The search covers 11 crystals that contain silicon for a formation energy of -0.31 eV/atom, within 0.03 eV/atom. Each candidate is run separately with PBE in CP2K.

Each candidate's volume per atom, taken from earlier calculations:

```
candidate   structure  volume per atom (Å³)
GaSi            I-4m2                  17.3
HfSiO4          P-4m2                  10.2
Pd4Pt2Si3        Amm2                  14.7
Zr3WSi5Ge3         P2                  16.5
Ti3NbSi3Ge         Pm                  15.4
ScNbSi4        I4/mmm                  17.6
ZrNbSi           P3m1                  19.6
Ti4SiGe3         Pmm2                  18.0
Ta2Nb2WSi5       R-3m                  16.8
Nb2SiC           R-3m                  14.4
Si2Ge7Sn         Imm2                  24.4
```

Among crystals that contain silicon, those whose volume per atom is larger have mostly shown a higher formation energy in earlier results. The search uses this as a guide.

First candidate: HfSiO4, with a formation energy of -2.62 eV/atom. The result is too low. Next comes ZrNbSi, whose volume per atom is larger (19.6 Å³). It gives -0.20 eV/atom. The linear estimate from the last two results is a volume per atom of about 19.2 Å³. The closest remaining candidate is Ti4SiGe3, at 18.0 Å³: -0.41 eV/atom. Search closed without a match. The results so far and the search rule place the wanted crystal at a volume per atom between 18.0 Å³ and 19.6 Å³, but none of the untried candidates falls in that range. The closest result was that of Ti4SiGe3, at -0.41 eV/atom.